**The biaxial strain in the (11-20) plane required for a given volume per atom of CdTe (wurtzite)**

The volume per atom of CdTe (wurtzite) depends on the biaxial strain in the (11-20) plane. The setting at which it reaches 37.132 Å³, within 0.050 Å³, is located here by calculations with SevenNet-l3i5 in SevenNet. Calculations can be performed only at the following settings: 0, +1, +2 and +3 %.

The initial run is made at 0 %. It gives 36.404 Å³.

The next run uses +2 % and gives 37.104 Å³. This setting was chosen because the value so far was too low, and stretching a crystal usually gives it more volume.

The result is thus close enough to the target, and the search is complete after two runs.